# Finding the biaxial strain in the (0001) plane that gives GaAlN2 (P3m1) a chosen density

Using PET-MAD-S 1.6 in UPET, we search for the biaxial strain in the (0001) plane at which the density of GaAlN2 (P3m1) comes to 4.68 g/cm³, allowing a deviation of 0.01 g/cm³. Our calculations admit no settings other than -1, -0.5, 0, +0.5 and +1 %.

We begin at 0 % and obtain 4.75 g/cm³.

So far the value is too high. Given that stretching a crystal usually lowers its density, the search turns to +1 %, where the calculation yields 4.68 g/cm³. This lies within the tolerance, and the search ends after two runs.